The aim was to find the biaxial strain in the (0001) plane that brings the minimum direct gap of AlInS3 (R3c) to 1.914 eV, within a tolerance of 0.020 eV, on the basis of optB86b-vdW calculations carried out in VASP. Prior to these calculations, all structures were relaxed with PBEsol. Runs can be carried out only at -2, -1, 0, +1 and +2 %, with no intermediate settings.

The first run, at 0 %, gives 1.794 eV. With the value below the target and only one point available, we added a run at +1 %, which yields 1.702 eV. The linear estimate based on the last two runs is about -1.3 %, and the closest setting that can be used, -1 %, gives 1.856 eV. From a straight line through the last two points, the target should lie at roughly -1.8 %. The run at -2 %, the nearest setting available, yields 1.904 eV. Since this is within the tolerance, the search is complete after four runs.